**Value of pressure giving a required volume per atom for Mg2Sn (antifluorite)**

For Mg2Sn (antifluorite), the pressure is varied until the volume per atom is 24.1 Å³ within 0.1 Å³. All runs use PBEsol in the unnamed code. Runs are possible only at the following settings: 0, 1, 2 and 3 GPa.

The first run, at 0 GPa, gives 25.6 Å³. The current value is too high. It is known that pressure lowers the volume per atom. The next setting is therefore 2 GPa, giving 24.5 Å³. A straight line through the last two runs reaches the target at about 2.7 GPa. The nearest available setting, 3 GPa, gives 24.1 Å³. This meets the target within the tolerance. The search ends after three runs.

Each run described above appears in the following table, in chronological order.

\begin{tabular}{lr}
\hline
pressure (GPa) & volume per atom (Å³) \\
\hline
0 & 25.6 \\
2 & 24.5 \\
3 & 24.1 \\
\hline
\end{tabular}